Searching crystals that contain cadmium for a target volume per atom

We look for a crystal with a volume per atom of 30.5 Å³, give or take 0.7 Å³, among 14 crystals that contain cadmium. The volume per atom is computed for one candidate after another, with PBE in GPAW 26.7.0. The following table gives the known mean atomic mass of each candidate.

```
candidate,mean atomic mass (u)
ZnBeCd2Se4 (Pm),76.9
ZnCd3O4 (Pm-3m),58.3
Cd3HgS4 (Pm),83.3
MgCdSeS (R3m),61.9
Cd4Hg2Se5S (P3m1),106.5
SrCd (CsCl type),100.0
Cd2HgTe2Se (P3m1),126.6
TiCdNiCu (P4mm),70.6
MgCdHg2S4 (Pmm2),83.3
Mg2Cd2Te3Se (Amm2),91.9
Cd2Bi (P-6m2),144.6
Cd6Se5S (P3m1),91.8
Cd6Te2SeS3 (P3m1),92.1
HgCdSe2 (P-4m2),117.7
```

Among crystals that contain cadmium, a higher mean atomic mass has mostly gone with a larger volume per atom in earlier results. We use that to guide the choice.

First up is ZnCd3O4, with a volume per atom of 12.8 Å³. That is too low, so a crystal with a higher mean atomic mass is next: Cd2HgTe2Se, whose mean atomic mass is 126.6 u. It gives 34.0 Å³. Following a straight line through the two latest results, we aim for a mean atomic mass of about 115.3 u. That points to HgCdSe2 (117.7 u), which gives 30.2 Å³. This is the crystal we were looking for, so the search stops here.